Which of 12 crystals that contain tellurium reaches a maximum zone-centre phonon frequency without LO shift of 164.37 cm⁻¹, to within 10.00 cm⁻¹? Candidates are calculated in turn with MACE-MPA-0 in MACE.

The table below lists the mean nearest-neighbour distance of every candidate, taken from earlier calculations.

```
candidate	mean nearest-neighbour distance (Å)
Cd6TeSe3S2 (P3m1)	2.66
Mg3Zn4CdTe8 (Pm)	2.73
La8Te3Se3N4 (Pm)	2.64
Sr2MnTeO6 (I4/m)	2.12
ZnCuTeS (R3m)	2.37
NbTeF2 (P4/mmm)	2.22
HfTiTe4 (P-4m2)	2.88
Ba4GeTe4Se (R3m)	3.35
Zn4TeS3 (P3m1)	2.38
In2TeC (R3m)	2.37
Ge4TeSeS2 (C2/m)	2.73
YPbPTe (P4/mmm)	3.07
```

Within crystals that contain tellurium, those with a larger mean nearest-neighbour distance have mostly shown a lower maximum zone-centre phonon frequency without LO shift in earlier results, and the selection follows this rule.

1. Zn4TeS3 comes first and gives 303.47 cm⁻¹.
2. Since the result exceeds the target, the next choice is Mg3Zn4CdTe8, whose mean nearest-neighbour distance of 2.73 Å is larger. It yields 256.29 cm⁻¹.
3. With the result above the target, the search moves to a larger mean nearest-neighbour distance and takes HfTiTe4 (2.88 Å), which gives 154.91 cm⁻¹.

This is the crystal that matches 164.37 cm⁻¹, found after three runs.